# Matching a wanted change in volume per atom in Ge (diamond) by changing the pressure

You want to know what pressure brings the change in volume per atom of Ge (diamond) to −5.2 %, give or take 0.2 %. I find out with MS2 in GPAW. The available runs cover 1.5, 3, 4.5 and 6 GPa, with nothing in between.

At 6 GPa, the first run comes out at −6.7 %. A value below the target came from the very first run, which used an extreme setting. Only the settings on the opposite side are left, and 4.5 GPa is tried next, giving −5.2 %. This meets the target −5.2 % within the tolerance, so no further runs are needed.